### Screening of films that contain oxygen by electron affinity

The aim was to find which of 8 films that contain oxygen had an electron affinity of 2.01 eV, within 0.10 eV. The electron affinity was calculated with r2SCAN in VASP 6.6.1 for one candidate at a time. The calculations used structures that had previously been relaxed with PBEsol. Previously calculated values of the band gap for the candidates were as follows.

<table>
<tr><th>candidate</th><th>crystal structure</th><th>film</th><th>band gap (eV)</th></tr>
<tr><td>Zn3CdO4(11-20)</td><td>P3m1</td><td>4.9 Å</td><td>1.686</td></tr>
<tr><td>ZrGeO4(001)</td><td>–</td><td>10 Å, O at the surface</td><td>4.491</td></tr>
<tr><td>HfSiO4(100)</td><td>P4/nbm</td><td>7.5 Å</td><td>4.535</td></tr>
<tr><td>La2O3(0001)</td><td>P-3m1</td><td>18.1 Å</td><td>4.374</td></tr>
<tr><td>Gd2O3(0001)</td><td>P-3m1</td><td>11.7 Å</td><td>4.163</td></tr>
<tr><td>La2ScAlO6(11-20)</td><td>R-3</td><td>11.1 Å</td><td>4.262</td></tr>
<tr><td>WO3(100)</td><td>P4/ncc</td><td>10.5 Å</td><td>1.753</td></tr>
<tr><td>Hf3SiO8(010)</td><td>Cmmm</td><td>9.9 Å</td><td>2.698</td></tr>
</table>

For films that contain oxygen, previous results indicated that the band gap and the electron affinity mostly moved in opposite directions, those with a larger band gap having a smaller electron affinity. This informed the selection.

1. The search began with La2O3(0001), which gave an electron affinity of 1.30 eV.
2. Being too low, the result led to the choice of Gd2O3(0001), a crystal with a smaller band gap of 4.163 eV, which yielded 1.98 eV.

This crystal matched the target of 2.01 eV, and the search ended after two runs.